Search over biaxial strain in the (001) plane for a chosen density of PdPtIr2Si4 (Pm)

The density of PdPtIr2Si4 (Pm) depends on the biaxial strain in the (001) plane. The aim is a value of 11.24 g/cm³, within 0.02 g/cm³. The runs use PET-MAD-S 1.6 in UPET. Calculations are available only at -1.6, -0.8, 0, +0.8 and +1.6 %.

The starting point is -0.8 %. There the value is 11.46 g/cm³. A result that is too high calls for a change of setting. The change is chosen because stretching a crystal usually lowers its density. +0.8 % is taken next. It yields 11.24 g/cm³. This is within the tolerance. The search ends here.